## Selecting from crystals that contain yttrium by effective hole mass

The task is to find, among 14 crystals that contain yttrium, one whose effective hole mass is 1.742 mₑ within 0.050 mₑ. Calculations use PBE in CP2K 2026.2, one crystal at a time. Structural relaxation used a different method, PBEsol. For each candidate, the band gap from earlier calculations is as follows.

```
candidate            band gap (eV)
YScGaN3 (Imm2)                0.94
Y2TeO2 (I4/mmm)               1.06
KY2AgO4 (C2/m)                2.13
YAlO3 (R-3c)                  5.14
YSc3B2N6 (Cm)                 2.09
Y4InN5 (R-3m)                 0.68
Y2AlBN4 (Pm)                  0.38
Y2ScInN4 (R-3m)               0.82
Y2Al2In3N7 (R3m)              1.44
Y2Sc2GaN5 (R3m)               0.38
YSc2Ga4InN8 (I-4m2)           1.52
Y4AlGaAs6 (P3m1)              0.56
LaYTaNbO8 (C2)                3.63
YAlN2 (Pmmn)                  0.96
```

Earlier results for crystals that contain yttrium show that those with a larger band gap mostly have a larger effective hole mass. This guides the choice here. The first candidate is YAlN2. Its effective hole mass comes out at 0.423 mₑ. Too low. Next comes LaYTaNbO8, with a larger band gap of 3.63 eV, giving 2.000 mₑ. The result exceeds the target, so the search moves to a smaller band gap: YSc3B2N6 (2.09 eV) yields 1.533 mₑ. Below the target. A larger band gap is tried with KY2AgO4 (2.13 eV), which gives 1.740 mₑ. The match to 1.742 mₑ identifies this crystal as the one sought. Four runs were made in all.